I search for the biaxial strain in the (001) plane at which the Fermi velocity of LaS (rock salt) comes to 6.7 ×10⁵ m/s, accepting a deviation of 0.1 ×10⁵ m/s. Each run is a PBEsol calculation in GPAW. Only the following settings can be computed: 0, +1, +2 and +3 %.

Starting at 0 %, I get 7.2 ×10⁵ m/s. Starting from the extreme setting gave a value that is too high, so I move inward to +1 %. The result is 7.0 ×10⁵ m/s. The result improved but is not there yet, so I continue in the same direction to +3 %, finding 6.7 ×10⁵ m/s. With this I have met the target of 6.7 ×10⁵ m/s after three runs.

For reference, here are all the runs described above, in the order they were carried out.

```
strain (%)  mean Fermi velocity (×10⁵ m/s)
0                                      7.2
1                                      7.0
3                                      6.7
```